Searching among crystals that contain palladium for a chosen density

The aim is to find which of 16 crystals that contain palladium has a density of 7.1 g/cm³, within 0.4 g/cm³. The density is calculated for one candidate at a time, with PET-OMat-S in UPET. The table below gives the known mean atomic mass for every candidate.

```
candidate        structure  mean atomic mass (u)
Ni2Pd             P6_3/mmc                  74.6
PdIr4Si              P-6m2                 150.6
PdMoGe2               P2_1                  86.9
NiPd2PtSi2Ge2           Pm                  83.5
LiCdPd5Pt           P4/mmm                 105.8
Ni3Pd3Si2Ge             Pm                  69.3
Ni2Pd2Ir4Si5Ge3         Pm                  91.1
Fe2Ni2Pd5Si         P4/mmm                  78.9
La2PdSi6              Amm2                  61.4
PdPt3Si4                Cc                 100.5
LiPd2Sn            Heusler                  84.6
LiIn2Pd            Heusler                  85.8
LiPd3Pt6                Pm                 149.7
Pd3Pt3Si2Ge          P-62m                 114.8
PdTeSe                P3m1                 104.3
FePdSi2               P2_1                  54.6
```

The choice of candidates rests on earlier results for crystals that contain palladium. In these, the density is mostly higher where the mean atomic mass is higher.

The first candidate is LiPd3Pt6. Its density comes out as 16.4 g/cm³.

Since the result is too high, Ni3Pd3Si2Ge is chosen next for its lower mean atomic mass of 69.3 u. It yields 8.7 g/cm³.

Since the result lies above the target, a crystal with a lower mean atomic mass is taken next: FePdSi2, at 54.6 u, which gives 7.3 g/cm³.

The result meets the target of 7.1 g/cm³ within the tolerance. This crystal is the one sought, and the search ends after three runs.